We now ask at which pressure the volume per atom of Zr8Mo4CN3 (P-3m1) reaches 14.4 Å³, to within 0.1 Å³, and we answer this with calculations using PBEsol in the unnamed plane-wave code. In answering this, we are restricted to the settings at which a run can be made, namely 0, 4, 8 and 16 GPa.

At 4 GPa, the first calculation gives a value of 15.3 Å³. We know that pressure lowers the volume per atom. With the current value too high, this points us toward 8 GPa, and the run there gives 15.0 Å³.

Fitting a straight line to the last two points, we expect the target at about 16.0 GPa, so the next run is at 16 GPa, the nearest available setting. It yields 14.4 Å³. That falls within the tolerance, so no further runs are needed, and the search is complete after three runs.